Finding the pressure that gives ZrP (rock salt) a chosen mean nearest-neighbour distance

Calculations with optB88-vdW in CP2K are used to find the pressure at which ZrP (rock salt) has a mean nearest-neighbour distance of 2.625 Å, to within 0.002 Å. At settings other than 0, 2.5, 5 and 7.5 GPa, no runs could be done.

We start at 0 GPa, which gives 2.655 Å.

Up to this point the value was too high. It is known that pressure usually brings the atoms closer together, so the search moved to 5 GPa and obtained 2.625 Å. The difference from the target is within the tolerance, and the search was complete after two runs.